**Finding the biaxial strain in the (001) plane at which RbBr (rock salt) reaches a target density**

Calculations with PET-MAD-S 1.6 in UPET are used to find the biaxial strain in the (001) plane at which the density of RbBr (rock salt) equals 3.39 g/cm³ to within 0.01 g/cm³. Within this work, runs are possible at -1.6, -0.8, 0, +0.8 and +1.6 % and at no other settings.

Starting at +0.8 %, the calculation gives 3.24 g/cm³.

It is known that stretching a crystal usually lowers its density. With the present value too low, the next run therefore uses 0 %, which yields 3.29 g/cm³.

From a straight line through the last two points, about -1.60 % should reach the target. Running at the nearest setting, -1.6 %, gives 3.39 g/cm³.

With this value inside the tolerance, the search is complete after three runs.